Among 10 crystals of space group R-3m that contain tin, one with a volume per atom of 27.8 Å³ (tolerance 0.7 Å³) is sought. Candidates are calculated one after the other with GFN1-xTB in tblite 0.8.0.

Each candidate's mean atomic mass, which is known beforehand, is given below.

```
candidate	mean atomic mass (u)
Si3Sn2	64.33
GeSn4	109.49
GeSn	95.67
Ge3Sn2	91.06
Si5SnN8	26.51
SiSn4	100.58
SiGe2Sn	73.01
Ge2Sn3	100.28
Si4Sn	46.21
Ge3SnC4	48.08
```

Since earlier results for crystals of space group R-3m that contain tin show that a higher mean atomic mass mostly goes with a larger volume per atom, the mean atomic mass serves as a guide in this search. The first candidate is Ge2Sn3, and its volume per atom comes out as 29.9 Å³. To bring the value down, we go to a lower mean atomic mass. The candidate Ge3Sn2, at 91.06 u, gives 27.5 Å³. The search is complete after two runs, with this crystal as the result.